**Search among crystals of three elements for a set effective electron mass**

Question: which of 11 crystals of three elements has an effective electron mass of 0.554 mₑ, within 0.040 mₑ? The effective electron mass is calculated for one candidate at a time, with PBE in Quantum ESPRESSO. From previous calculations, the minimum direct gap of each candidate is listed below.

| candidate | structure | minimum direct gap (eV) |
|---|---|---|
| Li3BiO4 | Pmn2_1 | 1.4 |
| Na5Br4Cl | I4/mmm | 4.2 |
| AlPO4 | P6_3mc | 5.3 |
| GaIn2P3 | Cc | 0.8 |
| CuBF4 | Cmcm | 2.2 |
| La2ZnO4 | Cmce | 2.2 |
| Mg7Te6Se | R-3m | 1.0 |
| ZnBe5O6 | Cm | 4.1 |
| Hf3Sn3N8 | P-6 | 1.1 |
| TiSiO4 | P-3m1 | 3.3 |
| Zn2SiO4 | I4/mmm | 2.2 |

Choice of candidate uses a trend from earlier results: among crystals of three elements, those with a larger minimum direct gap mostly have a larger effective electron mass. For TiSiO4, taken first, the effective electron mass is 1.271 mₑ. Since the value is too high, a crystal with a smaller minimum direct gap is chosen next. This is GaIn2P3, with 0.8 eV, and it gives 0.062 mₑ. To bring the value up, CuBF4 is chosen (minimum direct gap 2.2 eV, larger). Result: 0.782 mₑ. To bring the value down, Hf3Sn3N8 is chosen (minimum direct gap 1.1 eV, smaller). Result: 0.320 mₑ. Linear estimate: target at a minimum direct gap near 1.7 eV. Of the remaining candidates, Li3BiO4 at 1.4 eV comes closest. Result: 0.529 mₑ. Match found. The search ends with this crystal.